For FeCo (CsCl type), the biaxial strain in the (110) plane is varied until the calculated density equals 8.08 g/cm³ within 0.02 g/cm³. All runs use EAM in LAMMPS. Only the following settings can be evaluated: 0, +1.5, +3 and +4.5 %.

An initial run is made at +4.5 % and gives 7.95 g/cm³.

With the result too low, the next setting is chosen on the side indicated by physics: stretching a crystal usually lowers its density. The run at +1.5 % returns 8.22 g/cm³.

A straight line through the last two runs reaches the target at about +3.1 %. The nearest available setting is +3 %, which gives 8.08 g/cm³.

This meets the tolerance, and the search is complete after three runs.

The table below lists each run described above, in the order performed.

| strain (%) | density (g/cm³) |
|---|---|
| 4.5 | 7.95 |
| 1.5 | 8.22 |
| 3 | 8.08 |